Here are 13 crystals that contain iron. We want one whose density comes to 6.03 g/cm³, within 0.30 g/cm³. Candidates are calculated one after another with PBEsol in SIESTA 5.4.2. Each candidate comes with a known mean atomic mass:

| candidate | structure | mean atomic mass (u) |
|---|---|---|
| FeCoPtMo | P4/nmm | 101.5 |
| FePd | CsCl type | 81.1 |
| LaAl2FeO6 | Fm-3m | 34.5 |
| BaFeO3 | P6_3/mmc | 48.2 |
| Ta2MnFeO8 | Cm | 50.1 |
| Fe3SnC | Pm-3m | 59.7 |
| FeMo4Se8 | F-43m | 82.4 |
| FePt3 | R-3m | 160.3 |
| SrFeO3 | cubic perovskite | 38.3 |
| Fe2Ni | CdI2 type | 56.8 |
| FeF2 | rutile | 31.3 |
| FeMo | CsCl type | 75.9 |
| Cd13Fe | C2/m | 108.4 |

Earlier results for crystals that contain iron show a pattern. Those with a higher mean atomic mass mostly have a higher density. That helps steer the search. The first candidate is FeF2. Its density comes out at 4.37 g/cm³. The result is too low. The next pick is BaFeO3, with a higher mean atomic mass of 48.2 u. It returns 6.14 g/cm³. It lies within the tolerance, so this is the crystal that was sought. The search took two runs.